This section seeks, among 11 crystals that contain titanium, one whose maximum zone-centre phonon frequency without LO shift is 754.54 cm⁻¹ within 20.00 cm⁻¹. Each candidate is calculated in turn with SevenNet-0 in SevenNet. From earlier calculations, the mean nearest-neighbour distance is available for every candidate. These values appear in the table that follows.

| candidate | mean nearest-neighbour distance (Å) |
|---|---|
| TiW3C2 (P6_3/mmc) | 2.26 |
| Zr6TiTe2 (P-62m) | 2.90 |
| TiWSi2Ge2 (F222) | 2.59 |
| BaTiO3 (cubic perovskite) | 2.18 |
| CaTiCuO4 (I4mm) | 2.00 |
| TiSi2O6 (C222) | 1.65 |
| Sr2TiPbO6 (P4/mmm) | 2.17 |
| TiAlBi2O6 (P4/mmm) | 2.09 |
| LaLuTi2O6 (I-42m) | 2.09 |
| ZrHf2TiSe8 (I-42m) | 2.62 |
| Ba3HfTi2O9 (Pmm2) | 2.14 |

Within crystals that contain titanium, earlier results show that the maximum zone-centre phonon frequency without LO shift is mostly lower where the mean nearest-neighbour distance is larger. This tendency guides the selection.

First, TiAlBi2O6 is calculated, giving a maximum zone-centre phonon frequency without LO shift of 556.00 cm⁻¹.

Too low a result points to a smaller mean nearest-neighbour distance, and CaTiCuO4, at 2.00 Å, is calculated next, yielding 747.48 cm⁻¹.

The tolerance is satisfied, which identifies this crystal as the one the search was looking for.